**Searching crystals that contain ruthenium for a given shear modulus**

The task is to find, among 10 crystals that contain ruthenium, one whose shear modulus is 65.8 GPa to within 3.0 GPa. Each candidate is calculated separately with SevenNet-l3i5 in SevenNet.

From earlier calculations we know the volume per atom of each candidate. These values are collected below.

| candidate | volume per atom (Å³) |
|---|---|
| CoNiPtRu3 (P4mm) | 13.37 |
| TiAlRu2 (Heusler) | 14.16 |
| FeRu2Bi (Heusler) | 16.00 |
| Cs4PtRuF12 (P-3m1) | 20.06 |
| RuMoSi (half-Heusler) | 16.08 |
| Ba2TaRuO6 (Fm-3m) | 13.85 |
| TiNb2RuO8 (P2/m) | 11.58 |
| AgRu3Si2 (P6/mmm) | 15.86 |
| Co2RuSi6 (P-3m1) | 13.45 |
| Ti3Ru5 (Im-3m) | 14.55 |

The choice is guided by earlier results for crystals that contain ruthenium, in which a larger volume per atom mostly comes with a lower shear modulus.

The first candidate is AgRu3Si2, with a shear modulus of 40.6 GPa. This is too low, so the next candidate should have a smaller volume per atom: Co2RuSi6, with 13.45 Å³. It gives 22.6 GPa. The result for Co2RuSi6 moved away from the target, against the rule of thumb, so the volume per atom is not all that counts. The search continues. To bring the value up, we pick a crystal whose volume per atom is smaller: TiNb2RuO8, at 11.58 Å³. The result is 64.2 GPa. The search is therefore complete after three runs, and this crystal is the answer.